# A set longitudinal speed of sound sought among crystals of space group Pc

Aim of this series: pick out, from 9 crystals of space group Pc, a crystal with a longitudinal speed of sound of 7.3 km/s within 0.1 km/s, calculating one candidate at a time with PBEsol in VASP 6.6.1.

The mean nearest-neighbour distance of each candidate was already known from earlier calculations:

| candidate | mean nearest-neighbour distance (Å) |
|---|---|
| LuTaO4 | 1.96 |
| TaSbO4 | 1.98 |
| Mg2SiGeN4 | 1.86 |
| TaNbP2 | 2.51 |
| TaNbN2 | 2.20 |
| Zn2GeSnN4 | 1.95 |
| ZrGeO4 | 1.87 |
| Ta2AsP | 2.54 |
| Ag4TeSe | 2.73 |

Among crystals of space group Pc, a larger mean nearest-neighbour distance had mostly gone with a lower longitudinal speed of sound in earlier results. The search was steered by this.

A first calculation on Zn2GeSnN4 gave a longitudinal speed of sound of 6.5 km/s. Too low, so a crystal with a smaller mean nearest-neighbour distance was taken next: Mg2SiGeN4 (mean nearest-neighbour distance 1.86 Å). It gave 8.8 km/s. To bring the value down toward the target, a larger mean nearest-neighbour distance was tried: ZrGeO4, at 1.87 Å, which gave 7.3 km/s. Its result lay within the tolerance, so this was the crystal looked for. The search ended after three runs.